The question was which share of S replaced by Se gave TaSN (P4/nmm) a Debye temperature of 397 K, within 3 K. It was answered with calculations using PBEsol in the unnamed code. Only the settings 0, 25, 50, 75 and 100 % were available for the runs.

A first calculation was made at 100 %. The result was 342 K.
The first run sat at one end of the range of settings and fell short of the target. With settings left on one side only, 50 % was chosen next. It gave 346 K.
The direction was right but the distance too short, so 25 % was tried next and gave 373 K.
From the last two runs, a linear estimate placed the target near 3 %. The nearest available setting, 0 %, gave 397 K.
This was within the tolerance of the target, and the search ended after four runs.

All runs were recorded in the following table in the sequence in which they were made.

| share replaced (%) | elastic Debye temperature (K) |
|---|---|
| 100 | 342 |
| 50 | 346 |
| 25 | 373 |
| 0 | 397 |